### Identification of a crystal with a specified maximum zone-centre phonon frequency without LO shift among crystals that contain selenium

Among 11 crystals that contain selenium, a crystal is sought whose maximum zone-centre phonon frequency without LO shift is 181 cm⁻¹, to within 6 cm⁻¹. For this purpose the maximum zone-centre phonon frequency without LO shift is calculated candidate by candidate with PET-OMat-S using UPET.

The candidates are listed below together with their mean atomic mass, which is already known.

| candidate | mean atomic mass (u) |
|---|---|
| RbK3Na4Se4 (P-43m) | 50.9 |
| Co2GeSeS2 (P2_1) | 55.6 |
| Mg4TeSe3 (P-43m) | 57.7 |
| GeSe (R3m) | 75.8 |
| Ge3Se2S (C2/m) | 68.0 |
| Mn4AlCuSe8 (F-43m) | 67.3 |
| Sn3TeSeS (P3m1) | 99.1 |
| Sn2Pb3Te4Se (R3m) | 144.8 |
| SnPb2SeS2 (I4/mmm) | 112.7 |
| Zn4Hg4SeS7 (P3m1) | 85.5 |
| LiScCo4Se8 (F-43m) | 65.7 |

In earlier results for crystals that contain selenium, the maximum zone-centre phonon frequency without LO shift mostly falls as the mean atomic mass rises, a higher mean atomic mass going with a lower maximum zone-centre phonon frequency without LO shift. This trend guides the selection.

The calculation is first performed for Zn4Hg4SeS7, yielding a maximum zone-centre phonon frequency without LO shift of 314 cm⁻¹.

To lower the result, a crystal with a higher mean atomic mass is required, and Sn2Pb3Te4Se, with 144.8 u, is selected. It gives 140 cm⁻¹.

The value is too low. The next candidate is therefore SnPb2SeS2, whose mean atomic mass is lower, at 112.7 u, and for which 161 cm⁻¹ is obtained.

A crystal with a lower mean atomic mass is needed because the last value is too low. The choice falls on Sn3TeSeS (mean atomic mass 99.1 u), which gives 182 cm⁻¹.

Since this value lies within the tolerance, the crystal is identified as the one that was sought, four runs having been made in all.